At what pressure does the lattice parameter a of CsLiPb2Cl6 (P4/mmm) reach 5.6853 Å, to within 0.0200 Å? We answer this with calculations using PBE in VASP. Only the settings 0, 1.5, 3, 4.5 and 6 GPa are open to calculation, and no values in between can be tried.

The first run, at 6 GPa, gives 5.2439 Å. So far the value is too low. Physics gives a clear hint here: pressure usually shortens the lattice parameters. Following that hint, we move to 4.5 GPa and obtain 5.3399 Å.

Drawing a straight line through the last two results, we expect the target at roughly -0.9 GPa. We run at 0 GPa, the closest available setting, and obtain 5.6893 Å. This is within the tolerance, and the search ends here after three runs.

The table below lists all runs described above, in the order in which they were carried out.

```
pressure (GPa)   a (Å)
6               5.2439
4.5             5.3399
0               5.6893
```